The task: find among 10 crystals of space group C2/m that contain sulfur one whose band gap is 1.5 eV, within 0.1 eV. I worked through the candidates one at a time with PBEsol in FLEUR. The atomic positions and cells had been relaxed with r2SCAN before I ran these calculations. The table gives the mean atomic mass of each candidate, which I knew beforehand:

\begin{tabular}{lr}
\hline
candidate & mean atomic mass (u) \\
\hline
Sn2Pb3S5 & 101.93 \\
Li2ScBiS4 & 49.51 \\
Li2ScSbS4 & 38.60 \\
Ge8Se5S3 & 67.00 \\
Mg5ZnS6 & 31.61 \\
TiPt2SnS8 & 67.77 \\
Li2ScAsS4 & 32.75 \\
Ca5SeS4 & 40.76 \\
Ti5Se2S2 & 51.27 \\
Pb5SeS4 & 124.32 \\
\hline
\end{tabular}

Earlier results for crystals of space group C2/m that contain sulfur show that those with a higher mean atomic mass mostly have a smaller band gap, and I used this to guide my choice.

1. The first candidate is Mg5ZnS6, and its band gap comes out as 1.8 eV.
2. The value is too high, so the next candidate has a higher mean atomic mass: Ca5SeS4, at 40.76 u, giving 2.1 eV.
3. The result for Ca5SeS4 moved away from the target, against the rule of thumb, so the mean atomic mass is not all that counts. I carried on with the search. Since the value is too high, I chose TiPt2SnS8, with a mean atomic mass of 67.77 u, which is higher. The result is 0.3 eV.
4. A linear estimate points to a mean atomic mass of roughly 49.76 u. Among the remaining crystals, Li2ScBiS4 is closest at 49.51 u, and its result is 1.5 eV.

So this is the crystal the search was meant to find.